### Which thickness of a film with (100) faces gives KNa2AsO4 (I-42m) the mean nearest-neighbour distance we want

The question here is at which thickness of a film with (100) faces the mean nearest-neighbour distance of KNa2AsO4 (I-42m) reaches 1.9597 Å, within 0.0010 Å. We answer it with PBEsol calculations in the unnamed plane-wave code. The available settings are 5.7, 8.6, 11.5 and 14.3 Å, and no others can be run.

Starting at 5.7 Å, we get 1.9412 Å. With the first run at one end of the range and its value too low, the remaining choices all lie on one side. Running 11.5 Å gives 1.9659 Å.

The target lies between the results at 5.7 Å and 11.5 Å, so we try 8.6 Å, which lies between them. It gives 1.9599 Å. That lands within the tolerance, so we are done after three runs.